# Finding a crystal with the right minimum direct gap among crystals of space group P-4m2 that contain selenium

Which of these 8 crystals of space group P-4m2 that contain selenium has a minimum direct gap of 1.0 eV, give or take 0.1 eV? We go through them one by one, computing the minimum direct gap with LDA in FLEUR. Before any of this, the structures had been relaxed with a different method, PBEsol. Each candidate's mean atomic mass is already available, as listed here:

```
candidate	mean atomic mass (u)
Cd2SeS	83.96
Mg2SeS	39.91
Zn3CdSe4	78.05
Pb2SeS	131.36
Zn2SeS	60.45
ZnCdSe2	83.93
MgZn3Se4	67.04
Zn3HgSe4	89.08
```

So, going by earlier results for crystals of space group P-4m2 that contain selenium, a higher mean atomic mass mostly means a smaller minimum direct gap, and that is how the candidate is chosen.

We start with Cd2SeS, and its minimum direct gap comes out as 0.5 eV. We're below the target, so we pick MgZn3Se4, whose mean atomic mass of 67.04 u is lower. That gives 1.4 eV. Drawing a straight line through the last two points, the target should sit near a mean atomic mass of 74.56 u. The closest remaining candidate is Zn3CdSe4, at 78.05 u, which gives 0.8 eV. If you put the results up on the board next to the rule that guided the search, they say the mean atomic mass of the crystal we are looking for ought to lie between 67.04 u and 78.05 u. When we check the candidates we have not tried yet, though, none of them lands in that range. The nearest result was 0.8 eV, which came from Zn3CdSe4.